Going through crystals with the rock-salt structure for one with the wanted Debye temperature

We want a crystal with a Debye temperature of 348.3 K, within 20.0 K, from a list of 12 crystals with the rock-salt structure. Method: PBE, program: CP2K 2026.2, one candidate per run. Below is the mean nearest-neighbour distance per candidate, as found in earlier calculations.

| candidate | mean nearest-neighbour distance (Å) |
|---|---|
| YP | 2.8366 |
| MnS | 2.5766 |
| YBi | 3.1784 |
| LiCl | 2.5817 |
| CdSe | 2.8832 |
| YSb | 3.1067 |
| YAs | 2.9170 |
| CdTe | 3.0781 |
| GaN | 2.1424 |
| NiS | 2.3675 |
| YN | 2.4566 |
| ZnO | 2.1728 |

In earlier results for crystals with the rock-salt structure, those with a larger mean nearest-neighbour distance mostly showed a lower Debye temperature. So we lean on the mean nearest-neighbour distance when choosing.

CdTe goes first and gives 183.7 K.

Too low, so we chose MnS, with a smaller mean nearest-neighbour distance of 2.5766 Å. It gives 391.9 K.

Linear estimate: a mean nearest-neighbour distance of about 2.6816 Å. The nearest remaining candidate is LiCl at 2.5817 Å, which gives 418.0 K.

That went the wrong way for LiCl. Mean nearest-neighbour distance clearly isn't the whole story, but the search goes on. Since the value exceeds the target, the next candidate is YP, whose mean nearest-neighbour distance is larger at 2.8366 Å. Its result is 436.6 K.

The result for YP goes against the guide, so there is more at play than mean nearest-neighbour distance. We keep going. Since the value exceeds the target, the next candidate is YAs, whose mean nearest-neighbour distance is larger at 2.9170 Å. Its result is 349.1 K.

That matches 348.3 K within the tolerance, so this is our crystal.